This search runs through 9 crystals that contain zinc, one Stillinger-Weber calculation in LAMMPS at a time, until a density of 4.8 g/cm³, within 0.1 g/cm³, turns up. The mean atomic mass of every candidate is already known, as the table below lists.

| candidate | structure | mean atomic mass (u) |
|---|---|---|
| Zn2Cd2SeS3 | P3m1 | 66.34 |
| Zn3Hg3Te5Se | P31m | 126.24 |
| Zn2CdHg3Te3S3 | Cm | 110.33 |
| ZnCd5Te6 | P31m | 116.09 |
| ZnS | P3m1 | 48.72 |
| Zn3CdTeSe2S | Cm | 78.27 |
| Zn3Hg3Te2Se3S | P31m | 110.17 |
| ZnCd5S6 | P3m1 | 68.32 |
| Zn2Cd2TeSe3 | Fmm2 | 90.01 |

Earlier data on crystals that contain zinc suggest that the mean atomic mass and the density rise together: a higher mean atomic mass mostly comes with a higher density. The choice of candidates follows this. For Zn3Hg3Te5Se, the first candidate, the calculation returns 7.0 g/cm³. Since the value lies above the target, we choose ZnCd5S6 for its lower mean atomic mass, 68.32 u. Its result is 4.8 g/cm³. That matches the target of 4.8 g/cm³, and the search ends after two runs.